Target band gap among films that contain aluminium

Task: find which of 13 films that contain aluminium has a band gap of 1.962 eV, within 0.080 eV. The band gap is calculated for one candidate at a time with r2SCAN+rVV10 in the unnamed code.

The table lists the mean nearest-neighbour distance for each candidate, taken from earlier calculations.

| candidate | crystal structure | film | mean nearest-neighbour distance (Å) |
|---|---|---|---|
| ScAl2GaP4(110) | P4/mmm | 7.7 Å | 2.48 |
| AlAs(10-10) | – | 14 Å, As at the surface | 2.42 |
| Mg2AlAgS4(100) | I-42m | 11.3 Å | 2.30 |
| Al5CoCu(100) | – | 9 Å, Cu at the surface | 2.48 |
| Al4SbAsP2(11-20) | R3m | 6.0 Å | 2.39 |
| Al4SbAs3(10-10) | – | 14 Å, Sb at the surface | 2.46 |
| AlP(10-10) | wurtzite | 6.7 Å | 2.30 |
| Al3Ni2(11-20) | P-3m1 | 8.0 Å | 2.39 |
| AlCu2BS4(100) | I-4 | 10.1 Å | 2.03 |
| AlGaIn3P5(010) | Cm | 8.1 Å | 2.40 |
| Al5CoRu(100) | – | 9 Å, Ru at the surface | 2.46 |
| Al6CuAg(010) | – | 12 Å, Cu at the surface | 2.61 |
| AlWO4(110) | C2/m | 14.5 Å | 1.87 |

In earlier results on films that contain aluminium, mean nearest-neighbour distances and band gaps mostly move in opposite directions, a larger mean nearest-neighbour distance going with a smaller band gap. The search relies on this.

Run 1: Al4SbAs3(10-10), giving 0.891 eV. The result lies below the target, so the search moves to a smaller mean nearest-neighbour distance. Mg2AlAgS4(100), at 2.30 Å, gives 1.994 eV. This crystal is the one sought, and the search ends.